Goal: the biaxial strain in the (001) plane where ZrTa4C5 (C2/m)'s volume per atom comes to 11.465 Å³, within 0.040 Å³. Calculations are done with PBE in VASP 6.6.1. The available settings are -2.4, -1.2, 0, +1.2 and +2.4 %, and no others.

The calculation at 0 % comes first. It gives 11.537 Å³.

The result is too high. Recall that stretching a crystal usually gives it more volume. We therefore try -2.4 % and get 11.135 Å³.

Between -2.4 % and 0 % the target is crossed. The next setting is -1.2 %. It gives 11.333 Å³.

The results for -1.2 % and 0 % bracket 11.465 Å³. Both miss the tolerance. We report 0 % as the closest, with 11.537 Å³. A straight line through the two results gives about -0.4 % for the target.